### Crystals of space group P-4m2 that contain arsenic screened by density

Here 10 crystals of space group P-4m2 that contain arsenic are searched for a density of 6.560 g/cm³, within 0.100 g/cm³. PBEsol runs in Quantum ESPRESSO 7.5 take them one after another. Known in advance, the mean atomic mass of each candidate is listed below:

| candidate | mean atomic mass (u) |
|---|---|
| B2AsN | 27.6 |
| GaSbAs2 | 85.3 |
| Al3GaSb2As2 | 68.0 |
| AlInAs2 | 72.9 |
| Ni3Pt3As2 | 113.9 |
| Al2SbAs | 62.7 |
| In3CuAs2Se2 | 89.5 |
| GaAsN2 | 43.2 |
| Ga2BiAs | 105.8 |
| Ca6As2I3Br3 | 72.2 |

The choice rests on earlier results for crystals of space group P-4m2 that contain arsenic. There, the density is mostly higher where the mean atomic mass is higher.

First up: Al2SbAs. Result: 4.018 g/cm³. Below target, so GaSbAs2 is chosen for its higher mean atomic mass of 85.3 u. It yields 5.180 g/cm³. Joining the last two results by a straight line points to a mean atomic mass of roughly 112.1 u. Ni3Pt3As2 lies nearest with 113.9 u and yields 14.099 g/cm³. The last two points suggest, on a straight line, a mean atomic mass of about 89.7 u. With 89.5 u, In3CuAs2Se2 is the closest remaining choice, giving 5.694 g/cm³. The last result is below the target, so the search moves to a higher mean atomic mass. Ga2BiAs, with 105.8 u, gives 6.514 g/cm³. The search ends here, after five runs. This crystal is the one sought.